This search covers 10 crystals that contain indium. It seeks an effective electron mass of 0.30 mₑ (tolerance 0.02 mₑ) and calculates it with vdW-DF-cx in SIESTA for one candidate at a time. Before these calculations, each structure was relaxed with PBEsol.

The table lists the minimum direct gap of every candidate, taken from earlier calculations.

```
candidate   structure  minimum direct gap (eV)
Al2GaInSe6         Cm                     0.75
Sc4InBN6           Cm                     1.57
InPO4          P3_121                     3.24
YSc4InN6           Cm                     1.13
InAlN2           P3m1                     1.09
AlInO3            R3c                     2.44
ScIn2Cu3O6       C2/m                     1.25
AlGa2In3P6       P31m                     1.08
Sc4GaInN6          Cm                     1.37
AlIn4As3P2      I-4m2                     0.50
```

The choice is guided by earlier results for crystals that contain indium: where the minimum direct gap is larger, the effective electron mass is mostly larger as well.

The search starts with InAlN2, which gives 0.16 mₑ.

The result falls short, so the search moves to a larger minimum direct gap: Sc4GaInN6 (1.37 eV) yields 0.41 mₑ.

A straight line through the last two results puts the target at a minimum direct gap of about 1.25 eV. Of those left, ScIn2Cu3O6 comes nearest (1.25 eV) and gives 0.57 mₑ.

The rule of thumb fails for ScIn2Cu3O6, whose result moved off target. Since minimum direct gap is not all that counts, more candidates follow. With the result too high, we turn to YSc4InN6, which has a smaller minimum direct gap (1.13 eV). Result: 0.30 mₑ.

This is the crystal that was sought, and the search ends.